**The lattice parameter a of NbP (I4_1md) as a function of pressure**

I sought the pressure at which the lattice parameter a of NbP (I4_1md) comes to 3.3103 Å with a tolerance of 0.0010 Å, running PBEsol calculations in GPAW at several settings. Calculations are available only at the following settings: 0, 2, 4 and 6 GPa.

At 0 GPa, the starting point, the result is 3.3194 Å. The search has so far produced a value that is too high. As pressure usually shortens the lattice parameters, the setting to try next is 4 GPa. Its result is 3.3018 Å. From the last two runs, a linear estimate puts the target at roughly 2.1 GPa. At 2 GPa, the nearest available setting, the result is 3.3104 Å. The result falls within the tolerance, and three runs were enough to reach it.